Using PBE+D3(BJ) in the unnamed code, we look for the strain along [010] under uniaxial stress that brings the density of WSeS (Cm) to 8.648 g/cm³, within 0.010 g/cm³. The runs are restricted to -1.5, 0, +1.5 and +3 %. No other settings can be used.

The first run, at +3 %, gives 8.576 g/cm³. So far the result is too low, and we know that stretching a crystal usually lowers its density. That points to 0 % as the next setting. It gives 8.723 g/cm³. A straight line through the last two runs reaches the target at about +1.5 %. The nearest available setting is +1.5 %, which gives 8.647 g/cm³. This meets the target of 8.648 g/cm³ within the tolerance, so no further runs are needed.

All of the runs above are collected in the following table, in the order in which they were made.

| strain (%) | density (g/cm³) |
|---|---|
| 3 | 8.576 |
| 0 | 8.723 |
| 1.5 | 8.647 |